Among 11 crystals of two elements, we look for one that reaches a refractive index of 2.156, within 0.030, calculating each candidate with PBE+D3 in Quantum ESPRESSO 7.5. The table below lists the minimum direct gap of every candidate, taken from earlier calculations.

| candidate | structure | minimum direct gap (eV) |
|---|---|---|
| CaS | rock salt | 3.1 |
| AlP | zinc blende | 3.2 |
| LiI | rock salt | 4.4 |
| SrSe | rock salt | 2.8 |
| SrTe | rock salt | 2.4 |
| AlN | zinc blende | 4.1 |
| BN | zinc blende | 8.8 |
| MgS | rock salt | 3.8 |
| CaTe | rock salt | 2.5 |
| LiBr | rock salt | 5.1 |
| NaCl | rock salt | 5.1 |

Earlier results for crystals of two elements show that those with a larger minimum direct gap mostly have a lower refractive index, and this guides the choice of the next candidate. For CaS, the first candidate, the calculated refractive index is 2.244. A larger minimum direct gap should bring the value down, so we try MgS (3.8 eV) and find 2.329. Against the rule of thumb, MgS takes us further from the target. The minimum direct gap does not decide the outcome alone. Since the value is too high, we choose LiI, with a larger minimum direct gap of 4.4 eV. The calculation gives 2.061. From a straight line through the last two results, the target corresponds to a minimum direct gap of about 4.2 eV. Of the crystals left, AlN (4.1 eV) fits best and returns 2.146. This value meets the target of 2.156, so the search has found its crystal.